Searching among films that contain phosphorus for a target work function

Out of 12 films that contain phosphorus, I looked for one with a work function of 4.89 eV, within 0.04 eV. Each candidate was calculated in turn using PBE in Quantum ESPRESSO 7.5.

The following table shows the mean nearest-neighbour distance of each candidate, which was obtained in earlier calculations.

```
candidate        crystal structure                     film  mean nearest-neighbour distance (Å)
LuScP2(110)                 P4/mmm                    5.4 Å                                2.659
W3P2N(100)                       –    9 Å, N at the surface                                2.228
Co2Ir4P3(111)                    –  10 Å, Co at the surface                                2.369
MoP4(001)                     C2/c                   11.0 Å                                2.239
VCoP2(11-20)              P6_3/mmc                    6.6 Å                                2.213
WP2(100)                      C2/m                    7.4 Å                                2.435
WP(100)                       Pnma                    5.8 Å                                2.442
NbMnP2(10-10)                P-3m1                    8.6 Å                                2.387
TaVP2(010)                    Imm2                    9.9 Å                                2.414
HfP(001)                 rock salt                   10.5 Å                                2.522
YInPb2P2S2(110)                  –  12 Å, In at the surface                                2.820
SnP(001)                 rock salt                    5.6 Å                                2.687
```

Among films that contain phosphorus, previous results show that the work function is mostly smaller where the mean nearest-neighbour distance is larger, so the choice was guided by the mean nearest-neighbour distance.

I began with YInPb2P2S2(110), which gives 4.50 eV.

Since the result is too low, I moved to LuScP2(110), whose mean nearest-neighbour distance is smaller at 2.659 Å, and this gives 4.11 eV.

Contrary to the rule of thumb, LuScP2(110) is further from the target, so other factors besides the mean nearest-neighbour distance must play a part. The search continues. Since the result is too low, I moved to Co2Ir4P3(111), whose mean nearest-neighbour distance is smaller at 2.369 Å, and this gives 4.22 eV.

As this is too low, a crystal with a smaller mean nearest-neighbour distance was needed, and VCoP2(11-20), at 2.213 Å, gives 5.19 eV.

Based on a straight line through the last two results, the mean nearest-neighbour distance needed is about 2.261 Å. The closest remaining candidate is MoP4(001) (2.239 Å), giving 4.88 eV.

This lies close enough to the target of 4.89 eV, so the search ended with this crystal after five runs.